## Finding the biaxial strain in the (10-10) plane that gives CdTe (P3_121) a chosen volume per atom

Our goal: tune the biaxial strain in the (10-10) plane until the volume per atom of CdTe (P3_121) comes to 32.306 Å³, to within 0.040 Å³. Each run is a CHGNet 0.3.0 calculation done in the chgnet package. Keep in mind that runs are possible only at -3, -1.5, 0, +1.5 and +3 %, and at no other setting.

A first run at +1.5 % gives 32.651 Å³.

Here the physics tells us where to go: stretching a crystal usually gives it more volume. Our value is too high, so we step to -1.5 % and get 32.332 Å³.

This is close enough to 32.306 Å³, and we can stop after two runs.